Out of 11 crystals of space group P-6m2, the aim was to find one with a maximum zone-centre phonon frequency without LO shift of 286.1 cm⁻¹, allowing 20.0 cm⁻¹. Candidates were calculated one after another with PET-OMAD-S in UPET.

For every candidate, the mean atomic mass had been known beforehand. The table below gave it.

| candidate | mean atomic mass (u) |
|---|---|
| NbMo2CN2 | 54.14 |
| LaScO3 | 46.37 |
| TaNb4CN4 | 62.06 |
| BaNaAs | 78.41 |
| VMoN2 | 43.73 |
| TiAlWC | 67.67 |
| AlWN2 | 59.71 |
| ZrTiGe2 | 71.09 |
| RbBa2PCl2 | 77.00 |
| Ba2Cu2SbP | 92.41 |
| TiNbIr6 | 161.76 |

The choice was guided by earlier results for crystals of space group P-6m2: among them, a higher mean atomic mass mostly came with a lower maximum zone-centre phonon frequency without LO shift.

Starting with NbMo2CN2, we found a maximum zone-centre phonon frequency without LO shift of 661.6 cm⁻¹.

Being too high, the result led to the choice of Ba2Cu2SbP, a crystal with a higher mean atomic mass of 92.41 u, which yielded 214.6 cm⁻¹.

Drawing a straight line through the last two results, we estimated that the target lay at a mean atomic mass of about 86.29 u. The closest remaining candidate was BaNaAs (78.41 u), which gave 235.2 cm⁻¹.

Since the value was below the target, the search moved to a lower mean atomic mass with ZrTiGe2, at 71.09 u, which gave 298.3 cm⁻¹.

The value was close enough to 286.1 cm⁻¹, and the search stopped with this crystal.